## A crystal with a target ionisation energy among films that contain nitrogen

The question is which of 16 films that contain nitrogen has an ionisation energy of 6.831 eV, within 0.100 eV. I calculated the ionisation energy one candidate at a time with LAK in VASP 6.6.1. I took the crystal structures from an earlier relaxation with r2SCAN and did not relax them again. Here is the band gap for each candidate, taken from earlier calculations:

```
candidate,crystal structure,film,band gap (eV)
Sc2AlN3(001),C2/m,17.7 Å,1.23
NaNO2(010),Imm2,13.6 Å,2.34
ScGaN2(11-20),P3m1,8.4 Å,2.15
GaAlN2(11-20),R3m,9.4 Å,2.57
P3N5(100),Imm2,3.9 Å,0.17
BaCSNCl(010),P2_1/m,4.6 Å,4.64
YN(001),rock salt,14.6 Å,0.76
Li2CN2(100),I4/mmm,5.5 Å,3.58
Al2PN(11-20),P3m1,6.9 Å,2.20
B3P2N(100),Imm2,9.0 Å,1.59
B4PN3(010),Cm,6.8 Å,1.84
Al3AsPN(11-20),P3m1,7.3 Å,1.91
MgSiN2(010),Pna2_1,16.2 Å,3.60
CaCN2(11-20),R-3m,7.4 Å,3.20
Hf2N2O(001),C2/c,9.6 Å,0.76
AlN(110),rock salt,10.0 Å,1.61
```

Among films that contain nitrogen, a larger band gap has mostly gone with a higher ionisation energy in earlier results. I relied on that when picking candidates.

1. The first run, on B4PN3(010), gives 5.916 eV.
2. The value is too low, so GaAlN2(11-20) is tried next for its larger band gap of 2.57 eV. It gives 5.869 eV.
3. That result for GaAlN2(11-20) goes against the trend, so the band gap alone doesn't decide it. I continued from this point. To bring the value up, MgSiN2(010) is chosen for its larger band gap (3.60 eV). Result: 5.712 eV.
4. That result for MgSiN2(010) goes against the trend, so the band gap alone doesn't decide it. I continued from this point. To bring the value up, BaCSNCl(010) is chosen for its larger band gap (4.64 eV). Result: 6.771 eV.

That matches 6.831 eV, so this is the crystal I was after, found in four runs.